The aim is to find, among 9 crystals that contain vanadium, one with an elastic constant C12 of 34 GPa ± 7 GPa. Candidates are calculated one by one with MACE-MPA-0 in MACE. For each candidate, the volume per atom from earlier calculations is shown in the table.

<table>
<tr><th>candidate</th><th>structure</th><th>volume per atom (Å³)</th></tr>
<tr><td>V2FeW</td><td>Heusler</td><td>13.39</td></tr>
<tr><td>VMoTe2</td><td>P-3m1</td><td>21.60</td></tr>
<tr><td>VAlCo2</td><td>P4/mmm</td><td>11.87</td></tr>
<tr><td>Mg7V</td><td>Fm-3m</td><td>21.68</td></tr>
<tr><td>VW2Mo3C6</td><td>P3m1</td><td>10.12</td></tr>
<tr><td>V4Fe7RhSi4</td><td>P-43m</td><td>11.22</td></tr>
<tr><td>TaV2MoP4</td><td>P-6m2</td><td>14.15</td></tr>
<tr><td>VWC2</td><td>R3m</td><td>11.76</td></tr>
<tr><td>ZrHfVN3</td><td>I4mm</td><td>11.15</td></tr>
</table>

For crystals that contain vanadium, a larger volume per atom mostly goes with a lower elastic constant C12. The choice of candidate follows this. A first calculation on VW2Mo3C6 gives 255 GPa. The result exceeds the target. We move to VMoTe2, with a larger volume per atom of 21.60 Å³, and get 68 GPa. Too high. Next is Mg7V, whose volume per atom is larger at 21.68 Å³. The result is 36 GPa. This crystal is the one that was looked for.